# Tuning the strain normal to the plane of Sc4InN5 (I4/m) by biaxial strain in the (001) plane

Sought: the biaxial strain in the (001) plane at which Sc4InN5 (I4/m) has a strain normal to the plane of 0.7 %, within 0.1 %. Calculated with r2SCAN in VASP. No settings other than -1.5, -0.75, +0.75 and +1.5 % are available for runs.

A first run at -0.75 % yields 0.5 %.

The current value is too low. It is known that a crystal that is stretched in a plane usually gets thinner across it. The next setting is therefore -1.5 %, giving 1.0 %. No available setting gives 0.7 % within the tolerance. It falls between the results for -1.5 % and -0.75 %, and the closer of these is -0.75 %, with 0.5 %. Linear interpolation suggests about -1.05 %.